You wanted to know at which pressure CdAu3 (Cu3Au type) has a lattice parameter a of 4.1428 Å, to within 0.0050 Å. I ran vdW-DF-C09 in SIESTA at several settings to find out. Runs are possible at 0, 3, 6 and 12 GPa and at no setting in between.

The run at 3 GPa came first, with 4.1181 Å. With the current value too low, and given that pressure usually shortens the lattice parameters, the sensible next step was 0 GPa. It produced 4.1433 Å. With 4.1433 Å at 0 GPa, the target of 4.1428 Å is reached, in two runs altogether. For exactly 4.1428 Å, interpolating between the runs suggests roughly 0.06 GPa.